**A wanted minimum direct gap among crystals that contain lead**

The aim is to find, among 12 crystals that contain lead, one with a minimum direct gap of 2.45 eV, to within 0.08 eV. Candidates are calculated one after another with revTPSS, using VASP. Before these calculations, the structures had been relaxed with PBEsol. Below, the candidates are listed with their known mean atomic masses.

| candidate | structure | mean atomic mass (u) |
|---|---|---|
| PbBr2 | rutile | 122.3 |
| CuPb2BrO2 | R-3m | 98.3 |
| ScPb2SbO6 | Fm-3m | 67.7 |
| CsPbI2Cl | Pmmm | 125.9 |
| Sr2HfPbO6 | I4/m | 65.7 |
| CsPbI3 | cubic perovskite | 144.2 |
| Zn2Pb3Se2S3 | R3m | 100.6 |
| BaPbC2S2N2Cl2 | Pm | 53.2 |
| CsPbIBr2 | Amm2 | 125.4 |
| Pb5SeS4 | Immm | 124.3 |
| SrHf2PbO6 | Pmm2 | 74.8 |
| PbTiO3 | P4mm | 60.6 |

In previous results for crystals that contain lead, the minimum direct gap is mostly smaller when the mean atomic mass is higher. That trend guides which candidate to try.

The first candidate is PbBr2, with a minimum direct gap of 2.84 eV.

Above the target. Next is CsPbI2Cl, with a mean atomic mass of 125.9 u, which is higher. The calculation gives 2.50 eV.

So this crystal meets the target 2.45 eV, and no further candidates need to be checked.